# Searching among crystals of space group Imma for a given formation energy

One at a time, 10 crystals of space group Imma are calculated with r2SCAN in VASP 6.6.1 until one has a formation energy of -1.002 eV/atom, within 0.060 eV/atom. The table lists the mean nearest-neighbour distance of each candidate from earlier calculations.

| candidate | mean nearest-neighbour distance (Å) |
|---|---|
| ZrSnSe4 | 2.6989 |
| ZnCdSiO4 | 1.8099 |
| SnSO | 2.2492 |
| K2Mg2SbAs | 3.0195 |
| CrWO6 | 1.7363 |
| TiSnO3 | 2.0677 |
| BaHfTi2O7 | 2.0178 |
| AlCuW | 2.5326 |
| AlInCdO4 | 2.0040 |
| MgZnO2 | 2.1075 |

In earlier results for crystals of space group Imma, mean nearest-neighbour distance and formation energy mostly rise together, a larger mean nearest-neighbour distance coming with a higher formation energy. The next candidate is chosen accordingly. Calculated first, MgZnO2 gives -2.301 eV/atom. Too low. Moving to a larger mean nearest-neighbour distance, the next candidate is AlCuW (2.5326 Å), which yields -0.126 eV/atom. Through the last two results, a straight line meets the target near a mean nearest-neighbour distance of 2.3614 Å. SnSO, with 2.2492 Å, is closest of those left and gives -1.042 eV/atom. This is the crystal that was looked for, and the search ends.